We want the lattice parameter a of LuMn4Al8 (I4/mmm) at 8.5568 Å, within 0.0080 Å, and need the pressure that gets us there. Method: MACE-MPA-0, program: MACE 0.3.16. The available settings are limited to 0, 2, 4 and 8 GPa, and the answer must be sought among these.

We started at 4 GPa and got 8.6236 Å.

With the value too high and knowing that pressure usually shortens the lattice parameters, we step over to 8 GPa. That run gives 8.5534 Å. That matches 8.5568 Å within the tolerance. Search finished.